The aim is a minimum direct gap of 0.970 eV for Al2PN (P3m1), with a tolerance of 0.030 eV. The required thickness of a film with (11-20) faces is located by a series of PBE calculations in VASP. The settings considered here are restricted to 5.2, 7, 8.7 and 10.5 Å.

A first calculation at 8.7 Å gives 1.117 eV. Since the value is too high and the direction of change is not yet known, a second calculation is carried out at 7 Å, yielding 1.532 eV. The last step went in the wrong direction, so 10.5 Å, on the other side, is tried next. It gives 0.978 eV. This lies within the tolerance, and the search was concluded after three runs.